For ScAlN2 (P4/mmm), the mean nearest-neighbour distance is to be brought to 2.1784 Å, within 0.0020 Å, by choosing the biaxial strain in the (100) plane. Calculations with r2SCAN in GPAW at different settings settle the question. Here the available settings are -1.5, 0, +1.5 and +3 %, and results exist for no others.

We begin at 0 % and obtain 2.1551 Å.

The result up to now is too low. It is known that stretching a crystal usually moves its atoms apart, so the setting should be changed in that sense, and we therefore try +3 %, obtaining 2.1771 Å. This meets the target of 2.1784 Å within the tolerance, which ends the search.